The strain along [100] under uniaxial stress at which Y2Sc4AlN7 (Imm2) attains a specified minimum direct gap

For Y2Sc4AlN7 (Imm2), the question is which strain along [100] under uniaxial stress yields a minimum direct gap of 0.42 eV, within 0.01 eV. The answer is sought through PBE calculations performed with Quantum ESPRESSO. Only the settings 0, +1, +2 and +3 % are accessible to the calculations.

The search begins at +3 %, which gives 0.38 eV.

An extreme setting was used for the first run, and the resulting value fell short of the target. The remaining settings all lie on one side of it. Of these, +2 % came next and gave 0.41 eV. This lies within the tolerance, and the search ends here.